**The formation energy of W3MoN4 (Pmn2_1) and the share of W replaced by Hf needed to reach a given value**

For W3MoN4 (Pmn2_1), we look for the share of W replaced by Hf that brings the formation energy to -0.75 eV/atom, allowing a deviation of 0.04 eV/atom, and we do so by running PET-OMat-S calculations in UPET. In answering this, we are restricted to the settings at which a run can be made, namely 0, 33.3, 50, 83.3 and 100 %.

Our first run is made at 0 % and returns -0.26 eV/atom. A value that is too high at an end of the range tells us which way to go, since settings exist on one side only. The next step is 50 %, and this run gives -0.87 eV/atom.

By a linear estimate from the last two runs, the target should lie at about 40 %. The run at 33.3 %, the nearest setting available, gives -0.68 eV/atom. No available setting meets the target of -0.75 eV/atom. It lies between the results for 33.3 % and 50 %, which are neighbours, but both miss the tolerance. Of these, 33.3 % comes closest with -0.68 eV/atom, and linear interpolation places the target at about 39 %.

The following table brings together the runs from the preceding discussion, arranged in the order in which they were done.

```
share replaced (%)  formation energy (eV/atom)
0                                        -0.26
50                                       -0.87
33.3                                     -0.68
```